## Screening crystals that contain arsenic by effective electron mass

Which of 12 crystals that contain arsenic had an effective electron mass of 0.47 mₑ, within 0.02 mₑ? We calculated one candidate after another with PBEsol in VASP 6.6.1.

Earlier calculations had given the band gap for every candidate, as listed below.

| candidate | structure | band gap (eV) |
|---|---|---|
| AgHgAsS3 | Cc | 1.09 |
| Ca6AsPN2 | P4/mmm | 0.65 |
| LiAsO3 | R-3 | 3.65 |
| Al5BAs6 | Pmm2 | 0.81 |
| CaMg2BiAs | P3m1 | 0.55 |
| Ga4As3P | P-43m | 0.73 |
| Al8As5P3 | P2 | 1.27 |
| Li2SbAsO6 | R3 | 3.18 |
| Al3AgAs2Se2 | P-4m2 | 1.00 |
| Al2GaBAs4 | P-42m | 0.49 |
| Al8AsP7 | R3 | 0.90 |
| CsRbAgAsCl6 | F-43m | 1.01 |

Earlier results for crystals that contain arsenic showed that those with a larger band gap mostly had a larger effective electron mass, and this guided the choice.

The effective electron mass of Al3AgAs2Se2, the first candidate, was 0.12 mₑ. This was too low, so the next candidate had a larger band gap: Li2SbAsO6, at 3.18 eV. It gave 0.46 mₑ. This was the crystal being looked for, and the search ended there.